This section seeks the pressure at which Li3P (P6_3/mmc) attains a band gap of 0.757 eV, to within 0.020 eV, using r2SCAN as implemented in VASP 6.6.1. Calculations are available only at 0, 3, 6, 9 and 12 GPa, so the answer can be given only in terms of these settings.

The search begins at 0 GPa, where the calculation yields 1.052 eV. With the first run at one end of the range producing a value that was too high, only settings lying on one side were left to examine. Of these, 6 GPa came next, and the result was 0.845 eV. A linear estimate based on the last two runs puts the target near 8.6 GPa. Since the closest setting available is 9 GPa, the run is made there, with a result of 0.766 eV. The result is thus within the tolerance, which concludes the search after three runs.